Using PBE+D3 in CP2K, the Young's modulus is calculated for one candidate after another, in order to find which of 12 crystals of four elements reaches 301.28 GPa within 4.00 GPa. The table below lists the mean nearest-neighbour distance of each candidate, as obtained in earlier calculations.

```
candidate,structure,mean nearest-neighbour distance (Å)
Al2Ga3Sb3P2,Imm2,2.4756
AlGaIn2S6,R3,2.4414
Ag2PbAsI,P3m1,2.7643
Sr2Zn4InTl,R-3m,3.0859
In2Ag4SnSb,Pmm2,2.9242
AlBSbAs,R3m,2.2461
Ba2Ag2AsP,P-6m2,2.9058
Cd3TeSeS,P3m1,2.6251
Zn3Bi2S2Cl8,C2/m,2.5621
Al3InSb2As2,Pmm2,2.5761
SiGe2SnO8,Pmmm,1.8818
Ba2Ag2BiP,P-6m2,3.0080
```

Among crystals of four elements, the Young's modulus has in earlier results mostly fallen as the mean nearest-neighbour distance rises, and the search is guided accordingly.

1. The first crystal calculated is Cd3TeSeS, with a result of 34.23 GPa.
2. Since the value is too low, a candidate with a smaller mean nearest-neighbour distance is chosen, namely SiGe2SnO8 (1.8818 Å). The calculation gives 301.24 GPa.

This crystal is therefore the one sought, and the search ends.